Calculations with PBEsol, run in Quantum ESPRESSO, are used to find the biaxial strain in the (010) plane at which Ni2Pd (C2/c) has a density of 10.49 g/cm³ to within 0.02 g/cm³. The choice of setting is confined to -1.6, -0.8, 0, +0.8 and +1.6 %.

At 0 %, the first result is 10.39 g/cm³.

The value so far is too low. Since stretching a crystal usually lowers its density, the next setting is -0.8 %, which gives 10.48 g/cm³.

The result is close enough to the target, and no further runs are needed.